In this example, the question is at which pressure the mean nearest-neighbour distance of In4SiO8 (C2/m) reaches 1.9553 Å, within 0.0020 Å. To answer it, we run calculations with r2SCAN in VASP 6.6.1. Keep in mind that runs can only be done at the following settings: 0, 4, 8, 12 and 16 GPa.

Our first try is at 0 GPa, and it gives 1.9652 Å. So far the value is too high. Since pressure usually brings the atoms closer together, the next setting should lie on the side this points to, so we try 8 GPa. It gives 1.9445 Å.

Using a straight line through the two latest results, the estimate is about 3.8 GPa. The closest setting we can use is 4 GPa, and it yields 1.9542 Å. We are now within the tolerance, which ends the search after three runs.